Of 10 crystals that contain sulfur, the one whose band gap equals 0.668 eV to within 0.050 eV is to be identified. Calculations are done singly, with PBE+D3(BJ) using SIESTA 5.4.2.

The formation energy of each candidate is known from earlier calculations and is listed below.

| candidate | structure | formation energy (eV/atom) |
|---|---|---|
| Bi2TeSeS | R3m | −0.421 |
| Na2Bi2SO3 | Imm2 | −1.197 |
| AlGaIn2S6 | P-6m2 | −0.790 |
| Al2SeS | P3m1 | −0.818 |
| Na2S3 | Cmc2_1 | −0.887 |
| SiS2 | P2_1/c | −0.858 |
| In4TeSeS2 | P3m1 | −0.485 |
| GaInSeS | Pm | −0.605 |
| ZnIn4HgS8 | F-43m | −0.787 |
| Ga4Te2SeS | Pm | −0.470 |

The choice is guided by a trend seen in earlier results for crystals that contain sulfur: where the formation energy is higher, the band gap is mostly smaller. The first calculation, for Bi2TeSeS, yielded 0.217 eV. The result falls short of the target. The next candidate is therefore GaInSeS, whose formation energy is lower at −0.605 eV/atom. Its result was 0.770 eV. The straight line through the two latest results met the target at a formation energy of about −0.571 eV/atom, and In4TeSeS2, at −0.485 eV/atom, was the nearest candidate left. It gave 0.271 eV. After three runs, no crystal meeting the condition has been found. The results and the search rule together place the formation energy of the wanted crystal between −0.605 eV/atom and −0.485 eV/atom, a range that no remaining candidate occupies. Nearest to the target of 0.668 eV was GaInSeS, with 0.770 eV.